### Screening crystals that contain nickel for a chosen volume per atom

The aim was to find, among 15 crystals that contain nickel, one whose volume per atom is 35.1 Å³ to within 0.7 Å³. I used PBE in VASP and calculated one candidate at a time.

The table below gives the known mean atomic mass of every candidate.

```
candidate     structure  mean atomic mass (u)
PrMg2Ni9           R-3m                 59.81
Li3AlNi3O8         R-3m                 23.46
Lu4Ni2C5           Pmm2                 79.76
Ni4Te3Se          P-3m1                 87.07
Ti2FeNiO6            R3                 30.63
Nd6InNi2           Immm                121.96
Sr3NiBi3           Cmce                135.50
CoNi2WSi8          P4mm                 48.74
NbAlNiCu           P4mm                 60.53
RbFeNiAs2         I-4m2                 69.97
Y3Ga8Ni3             Cm                 71.47
Co2Ni2RuSi10       Imm2                 41.14
BaCo6Ni3As5    P6_3/mmc                 69.44
NiCuHg2          P4/mmm                130.85
Ni3SiC             Cmcm                 43.23
```

For crystals that contain nickel, earlier results indicate that a higher mean atomic mass mostly goes with a larger volume per atom, and I chose the candidates with this in mind.

1. For the first candidate, Li3AlNi3O8, the volume per atom is 9.1 Å³.
2. Too low, so I looked for a higher mean atomic mass and took Sr3NiBi3 (135.50 u). The result is 35.0 Å³.

I therefore take this crystal as the answer to the search, after two runs in total.